# Finding the right strain along [100] under uniaxial stress for a chosen mean nearest-neighbour distance in HfTi3Si4 (Pmmm)

At which strain along [100] under uniaxial stress does the mean nearest-neighbour distance of HfTi3Si4 (Pmmm) reach 2.628 Å, give or take 0.001 Å? Calculations with PBEsol in VASP 6.6.1 can answer that. Runs are possible at -3, -2, -1 and 0 %, and at no other settings.

The search opens at -3 %, with a result of 2.601 Å.

With the current value too low, we can use a simple physical fact. Stretching a crystal usually moves its atoms apart. Following this, the search moves to -1 % and obtains 2.618 Å.

On a straight line through the last two points, the target sits at about +0.2 %. The closest setting available is 0 %, with a result of 2.628 Å.

This meets the target of 2.628 Å within the tolerance, so no further runs are needed. In all, the search took three runs.